The task is to find the strain along [111] under uniaxial stress that brings the uniaxial stress of ZnO (zinc blende) to 5.262 GPa. A deviation of up to 0.500 GPa is accepted. We use PET-OMat-S in UPET. We can compute results at -3, -1.5, +1.5 and +3 %, and at no other setting.

A first run at -3 % gives -4.729 GPa. The value so far is too low. It is known that more stretching needs more tensile stress. The next run therefore used -1.5 % and gave -2.385 GPa. The last two runs suggest, on a straight line, about +3.4 %. So the next run is at +3 %, the nearest setting. It gives 5.178 GPa. The value falls within the tolerance. The search took three runs in all.